**Searching crystals of space group P3m1 for a target band gap**

This page records a search among 13 crystals of space group P3m1 for a band gap of 2.043 eV, with a tolerance of 0.080 eV. Each candidate is calculated in turn with PW91 in Quantum ESPRESSO 7.5. The crystal structures were relaxed beforehand with PBEsol.

The mean atomic mass of all candidates is already available, as shown in the following table.

```
candidate   mean atomic mass (u)
Tl2Pt4P3I3                 138.6
GaInSb2                    107.0
AlGaInP3                    50.7
HgGeBi2                    172.8
HfSiC2                      57.6
ScBN2                       20.9
AlIn2AsN2                   59.9
Zn3HgS4                     65.6
Al3SbAs2                    58.8
MgZn3S4                     43.6
Zr3HfNb2N6                  60.2
AlInSbN                     69.4
AlIn3P4                     61.9
```

Previous results for crystals of space group P3m1 point to a trend: a higher mean atomic mass mostly comes with a smaller band gap. The search follows this trend.

The first candidate is Zr3HfNb2N6, and its band gap comes out as 0.000 eV. Since the value is too low, a crystal with a lower mean atomic mass comes next. That is ScBN2, at 20.9 u, and it yields 1.997 eV. That makes this the crystal we were after, and the search is complete.